### ZnO (wurtzite): volume per atom against strain along [11-20] under uniaxial stress

The workflow varies the strain along [11-20] under uniaxial stress for ZnO (wurtzite). It stops when the calculated volume per atom is within 0.007 Å³ of 12.375 Å³. All runs use PBE in VASP. Runs are possible only at the following settings: -2, -1, 0, +1 and +2 %.

Run one uses 0 %. It yields 12.411 Å³.

The value so far is too high. Since stretching a crystal usually gives it more volume, the next setting is taken from the side this points to. That setting is -1 %. It gives 12.373 Å³.

The result matches the target of 12.375 Å³ within the tolerance. No further runs are needed.